### Crystals of space group Pm-3m with a desired density

SevenNet-l3i5 calculations in SevenNet, one candidate at a time, are used to find which of 9 crystals of space group Pm-3m reaches a density of 11.560 g/cm³ within 0.200 g/cm³.

Each candidate's mean atomic mass is available beforehand:

```json
[
  {"candidate": "Ni4N", "mean atomic mass (u)": 49.8},
  {"candidate": "Pt4SeS3", "mean atomic mass (u)": 119.4},
  {"candidate": "Fe3NiO4", "mean atomic mass (u)": 36.3},
  {"candidate": "LaRh3B", "mean atomic mass (u)": 91.7},
  {"candidate": "ScRh3B", "mean atomic mass (u)": 72.9},
  {"candidate": "Y4PN3", "mean atomic mass (u)": 53.6},
  {"candidate": "YRh3B", "mean atomic mass (u)": 81.7},
  {"candidate": "W3SnC", "mean atomic mass (u)": 136.4},
  {"candidate": "ZnPb3S4", "mean atomic mass (u)": 101.9}
]
```

The choice is guided by earlier results for crystals of space group Pm-3m: those with a higher mean atomic mass mostly have a higher density. First, Fe3NiO4 is calculated: 5.788 g/cm³. The value is too low. ZnPb3S4, with a higher mean atomic mass (101.9 u), gives 6.784 g/cm³. Since the value lies below the target, we turn to W3SnC, whose mean atomic mass is higher at 136.4 u. It gives 14.816 g/cm³. A straight line through the last two results puts the target at a mean atomic mass of about 122.4 u. Of the remaining candidates, Pt4SeS3 (119.4 u) comes nearest and gives 11.591 g/cm³. The search stops here: this is the crystal sought.